## Which of the films that contain germanium has the wanted ionisation energy

Goal: among 10 films that contain germanium, find one whose ionisation energy is 6.12 eV within 0.06 eV. Method: LDA calculations in SIESTA 5.4.2, one candidate after another. All structures had first been relaxed with PBE. The properties were then calculated with another method.

The table below lists the band gap for each candidate. These values come from earlier calculations.

| candidate | crystal structure | film | band gap (eV) |
|---|---|---|---|
| Si5Ge(010) | Imm2 | 11.7 Å, H-capped | 0.904 |
| K2Au2GeSe4(010) | Fddd | 7.0 Å | 1.861 |
| SiGe2Sn(11-20) | R3m | 8.4 Å, H-capped | 0.916 |
| ZnGeO3(11-20) | R-3 | 10.1 Å | 1.610 |
| Ge3Sn(100) | Pmn2_1 | 8.4 Å, H-capped | 1.098 |
| GeSe2(110) | I-42d | 8.6 Å | 1.405 |
| SiGe5(11-20) | P3m1 | 4.0 Å, H-capped | 1.867 |
| SiGeSn2(11-20) | P3m1 | 4.3 Å, H-capped | 2.212 |
| Si3GeC2(100) | C2 | 10.2 Å | 0.197 |
| AuGe2SbTe5(11-20) | P3m1 | 4.2 Å | 0.264 |

The choice is guided by earlier results for films that contain germanium. In these, the crystals with a larger band gap mostly also have a higher ionisation energy.

The first candidate is AuGe2SbTe5(11-20). Its ionisation energy comes out as 4.52 eV. The result is below the target. The next choice is a crystal with a larger band gap: GeSe2(110), at 1.405 eV. It gives 6.08 eV. GeSe2(110) meets the target with 6.08 eV. The search took two runs.